Using PBEsol+U in SIESTA 5.4.2, we searched for the pressure at which the band gap of La2ScFeO6 (R-3) came to 1.619 eV, within 0.040 eV. Before these calculations, all structures had been relaxed with r2SCAN. Runs were possible only at the settings 0, 5, 10 and 20 GPa, so the calculations were limited to these values.

The first run, at 0 GPa, gave 2.160 eV. With the first result too high at the outermost setting, only one direction was left to search. I then ran 5 GPa, and it gave 1.745 eV. The last step had not gone far enough, although the direction was correct. The next run, at 10 GPa, gave 1.631 eV. This was within the tolerance of the target, so the search ended.